Which of 11 crystals of two elements has an electronic permittivity of 4.407, within 0.200? The electronic permittivity is calculated with r2SCAN in the unnamed plane-wave code, one candidate at a time. The crystal structures were relaxed beforehand with PBEsol. Each candidate has a minimum direct gap from earlier calculations. These are listed below.

| candidate | structure | minimum direct gap (eV) |
|---|---|---|
| SrTe | rock salt | 2.826 |
| CaF2 | Pmc2_1 | 7.508 |
| Si3N4 | I-43d | 4.889 |
| SiC | wurtzite | 4.479 |
| ZrO2 | P4_2/nmc | 4.711 |
| GaN | zinc blende | 2.175 |
| CaF2 | Pnma | 8.800 |
| CaF2 | P4/mmm | 6.437 |
| Si3N4 | P31c | 5.368 |
| CaF2 | fluorite | 8.357 |
| BeTe | wurtzite | 3.268 |

For crystals of two elements, earlier results link a larger minimum direct gap to a lower electronic permittivity in most cases. Candidates are chosen with this in mind.

1. The search starts with GaN, which gives 5.498.
2. The value is too high. The candidate BeTe has a larger minimum direct gap, 3.268 eV, and its result is 6.888.
3. BeTe moved the value away from the target. The minimum direct gap is therefore not the only factor, and the search continues. Since the value is above the target, the search moves to a larger minimum direct gap. CaF2 (P4/mmm), at 6.437 eV, yields 2.232.
4. Linear estimate from the last two results: a minimum direct gap of about 4.957 eV. The closest remaining candidate is Si3N4 (I-43d), at 4.889 eV. Result: 4.386.

This crystal is the one sought, and the search stops after four runs.